### Screening crystals of four elements for a given transverse speed of sound

Among 13 crystals of four elements, one with a transverse speed of sound of 1.471 km/s, within 0.080 km/s, is sought. Calculations use SevenNet-0 in SevenNet, for one candidate at a time.

The table below gives the mean nearest-neighbour distance of every candidate. These values come from earlier calculations.

\begin{tabular}{lrr}
\hline
candidate & structure & mean nearest-neighbour distance (Å) \\
\hline
Ba3NbSn2O9 & P-3m1 & 2.26 \\
Ga3InSb2As2 & Cm & 2.57 \\
Sc2GaInO6 & R3 & 2.04 \\
Hf4TiCN4 & R3m & 2.23 \\
Ca6SnPbO2 & Fm-3m & 2.63 \\
AlGaInSb3 & P1 & 2.73 \\
BaNaTa2O6 & P4/mmm & 2.20 \\
ZnSnTeSe & R3m & 2.73 \\
In4CdSb4S & R3m & 2.77 \\
BaCaSn2O6 & Amm2 & 2.17 \\
Sc2GaInS6 & R3 & 2.52 \\
YScIn2N4 & Cm & 2.31 \\
Si3GeN4O2 & P1 & 1.69 \\
\hline
\end{tabular}

The choice follows a trend seen in earlier results for crystals of four elements. Those with a larger mean nearest-neighbour distance mostly have a lower transverse speed of sound.

BaNaTa2O6 is calculated first. It gives 3.381 km/s.

This lies above the target. We therefore try In4CdSb4S, whose mean nearest-neighbour distance is larger, at 2.77 Å. Its result is 1.489 km/s.

This is the crystal that was looked for. The search took two runs.